### Ni8Si7Ge (Pm): solving for the strain along [100] under uniaxial stress at a wanted mean nearest-neighbour distance

Calculations with PBEsol in the unnamed code were used to find the strain along [100] under uniaxial stress at which the mean nearest-neighbour distance of Ni8Si7Ge (Pm) is 2.2885 Å, within 0.0009 Å. The setting can only take the values 0, +1.5, +3 and +4.5 %.

At 0 % the result is 2.2713 Å. The value so far is too low. Since stretching a crystal usually moves its atoms apart, the next setting to try is +3 %, which gives 2.2817 Å. Fitting a line through the last two results puts the target near +5.0 %. I ran the nearest setting, +4.5 %: 2.2891 Å. That is close enough to 2.2885 Å to be within the tolerance, so no further runs are needed.